### Locating a crystal with a given band gap among crystals that contain indium

Here the search runs over 14 crystals that contain indium, seeking a band gap of 1.648 eV within 0.100 eV. We compute one candidate at a time, with HISS in the unnamed plane-wave code. The crystal structures had been relaxed beforehand with a different method, r2SCAN. The mean atomic mass is already known for every candidate and is listed below.

```
candidate      structure  mean atomic mass (u)
GaIn3Cd2O8          R-3m                 54.79
InP          zinc blende                 72.90
LuAl2InO6         P4/mmm                 43.97
Ga3In2As2P3          R3m                 68.16
GaIn4As2P3          Imm2                 77.18
Al3GaInAs5           R3m                 64.01
Al2GaInN4           P3m1                 36.82
In3Ni2Cu            Cmmm                 87.57
InMoO4              Cmmm                 45.79
Ga3InAs2P2          P3m1                 66.97
AlIn2P3             P3m1                 58.26
Al3GaInN5            R3m                 33.55
In4As3P            P-43m                 89.38
Ga4In3Sb7            R3m                105.41
```

We choose with a rule drawn from earlier results for crystals that contain indium: a higher mean atomic mass mostly means a smaller band gap.

We start with Ga3InAs2P2, whose band gap comes out as 1.225 eV. That is too low, so next we take a crystal with a lower mean atomic mass: AlIn2P3, whose mean atomic mass is 58.26 u. It gives 2.391 eV. The linear estimate from the last two results places the target near a mean atomic mass of 63.81 u. The closest remaining candidate is Al3GaInAs5, at 64.01 u, which yields 1.637 eV. That matches 1.648 eV within the tolerance, so this crystal is the one sought, found after three runs.